The question is at which biaxial strain in its plane the electron affinity of ZnCl2 (single layer) reaches 3.281 eV, within 0.010 eV. Calculations with PBEsol in ABINIT 10.8.3 answer it. Each run must use one of the settings -0.75, 0, +0.75 and +1.5 %.

A first calculation at 0 % yields 3.105 eV.

This falls short of the target. A second setting is tried to see the trend. At +0.75 % the result is 3.195 eV.

A straight line through the last two runs reaches the target at about +1.47 %. The nearest available setting is +1.5 %. It gives 3.287 eV.

This lies within the tolerance, and the search ends.